The aim was to identify the biaxial strain in the (001) plane at which Ta3N5 (Cmcm) has a volume per atom of 13.295 Å³, within 0.030 Å³. To this end, PBE calculations were carried out with VASP 6.6.1. Runs can be performed only at the settings -1.6, -0.8, 0, +0.8 and +1.6 %, and no intermediate values are accessible.

A first run at 0 % gave 13.022 Å³.

The value obtained so far was too low. Since stretching a crystal usually gives it more volume, the search moved to +0.8 %, which gave 13.153 Å³.

A linear estimate based on the last two results places the target near +1.67 %. The closest available setting is +1.6 %, at which 13.289 Å³ was obtained.

The deviation from the target of 13.295 Å³ is smaller than the tolerance, and the search was stopped at this point.